Screening of crystals of space group R3m that contain sulfur for a target volume per atom

Of 8 crystals of space group R3m that contain sulfur, one is sought whose volume per atom comes to 26.64 Å³, within 0.20 Å³. Each candidate is calculated in turn with PBE in VASP.

Known values of the mean atomic mass for all candidates:

| candidate | mean atomic mass (u) |
|---|---|
| LiBS2 | 20.47 |
| CdHgS2 | 94.28 |
| BaCaSO | 56.37 |
| KCrSeS | 50.53 |
| CdHgSeS | 106.01 |
| MgHg3SeS3 | 100.15 |
| Zn3Cd2SeS4 | 62.82 |
| Mg2Zn3SeS4 | 45.20 |

The search is guided by a trend seen in earlier results for crystals of space group R3m that contain sulfur: where the mean atomic mass is higher, the volume per atom is mostly larger as well. Starting with LiBS2, the result is 15.30 Å³. The value is too low. With a higher mean atomic mass of 106.01 u, CdHgSeS is next and gives 28.39 Å³. A straight line through the two latest results gives about 94.57 u for the mean atomic mass. The nearest candidate left, CdHgS2 at 94.28 u, gives 26.55 Å³. With 26.55 Å³, CdHgS2 meets the target of 26.64 Å³ after three runs.